Finding the strain along [001] under uniaxial stress that gives MnCoNi6 (Pmm2) a chosen density

The task: find the strain along [001] under uniaxial stress at which MnCoNi6 (Pmm2) has a density of 8.57 g/cm³, give or take 0.01 g/cm³. Calculations with PET-OMat-S, run in UPET, will answer it. Before you choose, check which settings are available. The calculations exist only for 0, +1.5, +3 and +4.5 %.

Our first try is at 0 %, and it gives 8.76 g/cm³. So far the value is too high. Since stretching a crystal usually lowers its density, the next setting should lie on the side this points to, so we try +3 %. It gives 8.63 g/cm³. From the last two runs, a linear estimate puts the target at roughly +4.4 %. We take +4.5 %, the nearest available setting, and obtain 8.57 g/cm³. We are now within the tolerance, which ends the search after three runs.